We want to find the strain along [11-20] under uniaxial stress at which W2SeS3 (P3m1) has a density of 8.240 g/cm³, give or take 0.008 g/cm³. The runs use PBE+D3(BJ) in VASP. The set of settings that can be run is fixed to 0, +1, +2 and +3 %.

To begin, we calculate at 0 %. The result is 8.352 g/cm³.

Running +2 % next gives 8.244 g/cm³. This setting was chosen because the value was too high and stretching a crystal usually lowers its density. The result falls within the tolerance, which completes the search.